## A search through films that contain titanium for a specific density of states near the Fermi level

The question is which of 9 films that contain titanium has a density of states near the Fermi level of 0.48 states/eV per atom, within 0.03 states/eV per atom. The density of states near the Fermi level is calculated with PBEsol in the unnamed code, one candidate at a time.

The mean nearest-neighbour distance of every candidate is available from previous calculations, listed below.

```
candidate        crystal structure    film  mean nearest-neighbour distance (Å)
Ti3Cr2N5(100)                 C2/m  12.8 Å                                 1.96
ZrTiN2(110)                 P4/mmm   8.8 Å                                 2.10
TiMo8(100)                  I4/mmm   9.4 Å                                 2.60
HfTiGa2As2(100)                 C2   8.9 Å                                 2.63
TiTaWC3(11-20)                P3m1   7.7 Å                                 2.08
ZrTi3N4(010)                  C2/m   6.1 Å                                 2.01
HfTi3(100)                    Imm2   7.5 Å                                 2.78
TiW(001)                    P2_1/m  15.4 Å                                 2.63
TiNiSi(100)                   Pnma   6.1 Å                                 2.33
```

What helps in picking candidates is that, for films that contain titanium, earlier results mostly pair a larger mean nearest-neighbour distance with a higher density of states near the Fermi level. For TiNiSi(100), the first one tried, the density of states near the Fermi level is 0.76 states/eV per atom. We are above the target, so I chose TiTaWC3(11-20), which has a smaller mean nearest-neighbour distance (2.08 Å). The calculation gives 0.50 states/eV per atom. So this crystal is the one, found after two runs.